## Locating a desired effective hole mass among crystals of three elements

Among 12 crystals of three elements, one with an effective hole mass of 0.806 mₑ, within 0.030 mₑ, was searched for by calculating candidates one by one with r2SCAN in VASP. The crystal structures used here had previously been relaxed with r2SCAN+D3(BJ).

The band gap of each candidate, known from earlier calculations, is listed in the following table.

| candidate | structure | band gap (eV) |
|---|---|---|
| AlPSe4 | I222 | 1.611 |
| MoTeSe | R3m | 0.815 |
| B2PN | Cmm2 | 1.006 |
| AlB5N6 | P-62m | 4.453 |
| PtSnS4 | P3m1 | 1.152 |
| Mg2SO4 | P2/c | 0.987 |
| TiBr3Cl | C2 | 1.877 |
| Zr2HfS6 | P-3m1 | 1.179 |
| MgSn5O6 | Cm | 0.912 |
| In2TeSe | P6_3mc | 0.581 |
| ZrHf4Se10 | C2/m | 0.770 |
| Cd2SO4 | P2/c | 2.051 |

Among crystals of three elements, a larger band gap has mostly gone with a larger effective hole mass in earlier results. The search was guided by this relation.

Starting with PtSnS4, we obtain an effective hole mass of 1.312 mₑ. Being too high, the value calls for a smaller band gap. For In2TeSe, with 0.581 eV, the result is 0.184 mₑ. Assuming a linear relation between the last two points, the target corresponds to a band gap of roughly 0.896 eV. Among the candidates left, MgSn5O6 is closest at 0.912 eV, and it yields 0.784 mₑ. No other candidates were needed, because this crystal meets the target of 0.806 mₑ within the tolerance.